**Finding the pressure at which SnO2 (rutile) reaches a chosen mean nearest-neighbour distance**

This part asks at which pressure the mean nearest-neighbour distance of SnO2 (rutile) comes to 2.0751 Å, with a tolerance of 0.0030 Å. To answer this, calculations were run with SevenNet-l3i5+D3(BJ) in SevenNet. It should be kept in mind that runs are possible only at 0, 4, 8 and 12 GPa.

The first run, at 4 GPa, gives 2.0561 Å. At this stage the value is too low. Since pressure usually brings the atoms closer together, the search moved to 0 GPa, and the calculation there gave 2.0766 Å. This is within the tolerance of the target, so the search ends here. If the runs are interpolated, the setting for exactly 2.0751 Å comes out as about 0.29 GPa.